Search over 9 crystals of two elements for a maximum zone-centre phonon frequency without LO shift of 971.3 cm⁻¹, within 30.0 cm⁻¹. Method: PBEsol. Program: Quantum ESPRESSO 7.5. One candidate per run. The mean atomic mass is known for all candidates and is given here.

```
candidate	mean atomic mass (u)
TaRu (CsCl type)	141
Ti3Cu (Pm-3n)	52
AuI (zinc blende)	162
Ge3C (P-4m2)	57
GeO2 (rutile)	35
NaO (Immm)	19
LiI (zinc blende)	67
MgN2 (I4/mmm)	17
NbAl3 (Cmmm)	43
```

For crystals of two elements, earlier results indicate that the maximum zone-centre phonon frequency without LO shift is mostly lower where the mean atomic mass is higher. The search uses this to decide which candidate to try.

Starting with GeO2 gives a maximum zone-centre phonon frequency without LO shift of 819.1 cm⁻¹. The result is below the target. NaO has a lower mean atomic mass (19 u) and is tried next. It gives 860.9 cm⁻¹. This is too low. The next candidate is MgN2, whose mean atomic mass is lower, at 17 u. It gives 1503.7 cm⁻¹. The search ended without a match after three runs. The results so far and the search rule place the wanted mean atomic mass between 17 u and 19 u. None of the untried candidates falls in that range. The closest result was that of NaO, with 860.9 cm⁻¹.